## HfTi2VSi4 (Pmm2): setting the density by pressure

This entry tracks a search over pressure for HfTi2VSi4 (Pmm2). The target is a density of 6.07 g/cm³ within 0.02 g/cm³, and each run uses r2SCAN in VASP. Of all possible settings, only 0, 2, 4 and 8 GPa can be used in a run.

Run 1, at 0 GPa, comes out at 5.99 g/cm³. Because pressure raises the density, a value that is too low means stepping toward 4 GPa. Result: 6.16 g/cm³.

A straight line through the last two runs reaches the target near 1.9 GPa. The nearest available setting is 2 GPa, which gives 6.08 g/cm³. This meets the tolerance. Search finished.

Below is the full list of runs, kept in the order in which they were done.

```
pressure (GPa)  density (g/cm³)
0                          5.99
4                          6.16
2                          6.08
```